# Surface energy across films with (11-20) faces that contain bismuth: a screening study

Using PBEsol in the unnamed code, candidates from 11 films with (11-20) faces that contain bismuth are calculated one after another to find a surface energy of 0.930 J/m², within 0.020 J/m². Earlier calculations give the mean nearest-neighbour distance of each candidate, as listed below.

| candidate | crystal structure | film | mean nearest-neighbour distance (Å) |
|---|---|---|---|
| Li4InAg2Bi(11-20) | R3m | 7.0 Å | 2.701 |
| GaBiTeO6(11-20) | P312 | 10.4 Å | 1.945 |
| InBiO3(11-20) | R3c | 8.8 Å | 2.125 |
| KBiS2(11-20) | R-3m | 6.1 Å | 2.843 |
| TlBiTe2(11-20) | R-3m | 6.7 Å | 3.127 |
| InBiSbAs(11-20) | R3m | 8.2 Å | 2.770 |
| BiFeO3(11-20) | R3c | 8.2 Å | 1.959 |
| AlBiO3(11-20) | R3c | 5.4 Å | 1.866 |
| NiBi(11-20) | NiAs type | 8.2 Å | 2.588 |
| GaInBiAs(11-20) | R3m | 8.8 Å | 2.561 |
| Li4Ag2PbBi(11-20) | R3m | 11.8 Å | 2.757 |

Among films with (11-20) faces that contain bismuth, a larger mean nearest-neighbour distance has mostly gone with a lower surface energy in earlier results. The choice of candidates follows this trend. First in line is InBiSbAs(11-20), whose surface energy is 0.395 J/m². Since the result is below the target, the next candidate has a smaller mean nearest-neighbour distance. The choice is GaBiTeO6(11-20) (1.945 Å), which gives 1.080 J/m². Linear estimation from the last two results suggests a mean nearest-neighbour distance of about 2.126 Å. With 2.125 Å, InBiO3(11-20) is the nearest candidate left. It yields 0.994 J/m². With the result too high, NiBi(11-20) is chosen for its larger mean nearest-neighbour distance of 2.588 Å. It yields 0.929 J/m². Thus the crystal being looked for is found after four runs.